For TaReMo2P4 (Pmm2), the aim is to find the biaxial strain in the (001) plane at which the density of states near the Fermi level comes to 0.40 states/eV per atom within 0.01 states/eV per atom. Calculations with PBEsol, carried out in SIESTA, settle the matter. All structures had first been relaxed with PBE, and the present calculations were carried out on these relaxed structures. Only the settings -2, -1, 0, +1 and +2 % are open to calculation, which means that the value in question has to be located within this fixed set.

We begin at 0 %, where the calculation gives 0.38 states/eV per atom. This is too low, and since a single run does not show which way to go, a second run is made at -2 %. It gives 0.35 states/eV per atom.

The last two runs, joined by a straight line, suggest that the target is reached at about +1.3 %. We therefore take +1 %, the nearest setting, and obtain 0.40 states/eV per atom. This meets the target 0.40 states/eV per atom within the tolerance, which concludes the search after three runs.